For AlW3 (Immm), the task is to find the strain along [001] under uniaxial stress at which the volume per atom equals 15.393 Å³ to within 0.010 Å³. The runs below are PET-OMAD-S calculations done in UPET 0.3.1. Calculations are available at 0, +1.2, +2.4 and +3.6 % and at no other settings.

A first calculation at +2.4 % yields 15.502 Å³. We know that stretching a crystal usually gives it more volume. With the current value too high, this points to +1.2 % as the next setting, which gives 15.431 Å³. If we draw a straight line through the last two results, it meets the target at roughly +0.6 %. We use the closest setting, 0 %, and obtain 15.366 Å³. The search ends without a match. Between 0 % and +1.2 % the result passes 15.393 Å³, yet both values stay outside the tolerance. The best available choice is 0 %, which gives 15.366 Å³. A linear estimate places the target at about +0.5 %.